The search seeks, among 9 germanium-doped crystals, one with a maximum gap near the Fermi level of 1.059 eV to within 0.100 eV, calculating each candidate in turn with r2SCAN in the unnamed code.

Earlier calculations give the following distances to the site's neighbours for the candidates.

| candidate | crystal structure | defect | mean distance to neighbours (Å) |
|---|---|---|---|
| Sc2AlGaN4 | I-4 | Ge-doped, cell of 32 atoms | 1.883 |
| ZnSiP2 | I-42d | Ge-doped, cell of 32 atoms | 2.322 |
| AlGaInSb3 | Cm | Ge-doped, cell of 36 atoms | 2.546 |
| AlCuS2 | I-42d | Ge-doped, cell of 32 atoms | 2.415 |
| B | R-3m | Ge-doped, cell of 48 atoms | 2.008 |
| Ga7InP8 | I-4m2 | Ge-doped, cell of 32 atoms | 2.432 |
| Al2O3 | C2/m | Ge-doped, cell of 60 atoms | 1.877 |
| AlSb | zinc blende | Ge-doped, cell of 54 atoms | 2.731 |
| AlN | wurtzite | Ge-doped, cell of 48 atoms | 2.269 |

The choice is guided by earlier results for germanium-doped crystals, in which the maximum gap near the Fermi level is mostly smaller where the distance to the site's neighbours is larger.

The first calculation, of Ge-doped AlSb, yields 0.512 eV. Too low, so the search turns to a smaller distance to the site's neighbours, choosing Ge-doped AlGaInSb3 (2.546 Å), which gives 0.673 eV. A straight line through the last two results puts the target at a distance to the site's neighbours of about 2.102 Å. Of those left, Ge-doped B comes nearest (2.008 Å) and gives 1.128 eV. This meets the target of 1.059 eV within the tolerance, so the crystal is the one looked for.